**Finding the share of S replaced by I at which AlPS4 (I222) reaches a set distance to the site's neighbours**

This search finds the share of S replaced by I that gives AlPS4 (I222) a distance to the site's neighbours of 2.755 Å, within 0.030 Å. Each run is a PET-OMat-S+D3(BJ) calculation in UPET 0.3.1. Only the settings 0, 4.17, 6.25 and 25 % can be computed.

At 25 %, the first run yields 2.839 Å.
An extreme setting was tried first and returned a value above the target. The search continues on the one side left, with 4.17 %, which gives 2.684 Å.
The linear estimate from the last two runs is about 13.7 %. The closest setting available is 6.25 %, which gives 2.764 Å.
The result lies close enough to 2.755 Å, within the tolerance, and the search is complete.